## Finding the share of Ti replaced by Zr at which Ti2AlCu (Cmmm) reaches a target lattice parameter a

Target: a lattice parameter a of 5.495 Å for Ti2AlCu (Cmmm), with a tolerance of 0.007 Å. We vary the share of Ti replaced by Zr and calculate each case with MACE-MPA-0 in MACE. Any run has to use one of 0, 6.25, 12.5 and 25 %. Settings in between are not available.

At 6.25 % the result is 5.530 Å.

Too high, and with a single point the direction is unclear. A second run at 12.5 % gives 5.558 Å.

The last step moved away from the target. At 0 %, on the opposite side, we get 5.496 Å.

This is close enough to 5.495 Å, within the tolerance. The search ends after three runs.

Laid out in one table, in the order they were done, the runs look like this:

| share replaced (%) | a (Å) |
|---|---|
| 6.25 | 5.530 |
| 12.5 | 5.558 |
| 0 | 5.496 |